At which biaxial strain in the (110) plane does the in-plane stress of InPt5P (P4/mmm) come to 1.612 GPa, within 0.300 GPa? We answer this with PET-MAD-S 1.6 calculations in UPET 0.3.1. We can only run the calculation at -1, -0.5, +0.5 and +1 %.

Our first run is at −1 % and gives −3.595 GPa. So far the result is too low. We know that more stretching needs more tensile stress, and that points the search toward −0.5 %. The run with −0.5 % gave −1.813 GPa. From a straight line through the two latest points, the target should lie near +0.46 %. At +0.5 %, the nearest available setting, we get 1.592 GPa. With that, the result is within the tolerance and the search is done.

All of the runs mentioned above are gathered in the following table, in the order they were made.

| strain (%) | in-plane stress (GPa) |
|---|---|
| −1 | −3.595 |
| −0.5 | −1.813 |
| 0.5 | 1.592 |